Here the task is to find the biaxial strain in the (110) plane that brings the minimum direct gap of AlB3N4 (P-4m2) to 3.411 eV, with a tolerance of 0.010 eV. The runs are done with LDA in VASP. Keep in mind that the only settings I am able to compute are -3, -1.5, 0, +1.5 and +3 %.

At 0 % I obtain 3.367 eV. So far the result is too low, but one point alone does not show the direction. At −3 % I obtain 3.074 eV.

That moved away from the target. The next run is therefore at +3 %, on the other side, and gives 3.415 eV. That meets the target 3.411 eV within the tolerance, and I stop.